This exercise finds the strain along [100] under uniaxial stress giving Ti2CN (P4/mmm) a Fermi velocity of 6.00 ×10⁵ m/s, within 0.01 ×10⁵ m/s. All runs are PBE calculations in CP2K. Only the settings -1.6, -0.8, 0, +0.8 and +1.6 % are available for runs.

We start at 0 % and obtain 5.93 ×10⁵ m/s. Since the value is too low and the direction is unknown, we try +1.6 %. This gives 5.88 ×10⁵ m/s. The last two runs define a line that meets the target near -2.24 %. Running at -1.6 %, the nearest setting, gives 6.01 ×10⁵ m/s. This falls within the tolerance. The search is complete after three runs.